# Adjusting the biaxial strain in the (100) plane to reach a target mean nearest-neighbour distance in Hf2TiNbO8 (Pmmm)

The question was at which biaxial strain in the (100) plane the mean nearest-neighbour distance of Hf2TiNbO8 (Pmmm) comes to 2.041 Å, within 0.003 Å. I answered it by calculations with PBEsol in VASP. Only the settings -2.4, -1.2, 0, +1.2 and +2.4 % can be run, and no values in between.

I began at -1.2 %, which gave 2.008 Å. With the result too low, I relied on the fact that stretching a crystal usually moves its atoms apart. That points towards +1.2 %, which gave 2.036 Å. The value moved toward the target without reaching it. Continuing in the same direction, the run at +2.4 % gave 2.049 Å. The target of 2.041 Å falls between the results for the neighbouring settings +1.2 % and +2.4 %. Since neither result is within the tolerance, no setting qualifies. The best available is +1.2 %, with 2.036 Å, and a linear estimate between the two results gives about +1.7 %.